**Setting the effective hole mass of Y2TaNbO8 (C2) by varying the strain along [001] under uniaxial stress**

We search for the strain along [001] under uniaxial stress at which the effective hole mass of Y2TaNbO8 (C2) equals 1.815 mₑ within 0.008 mₑ, using PBEsol in VASP. Runs can only be done at -1.5, -0.75, 0, +0.75 and +1.5 %. Nothing in between is available.

We start at +0.75 % and obtain 1.742 mₑ.

With the value too low and no trend from one run, the next calculation at -0.75 % gives 1.820 mₑ. This lies within the tolerance, and the search ends.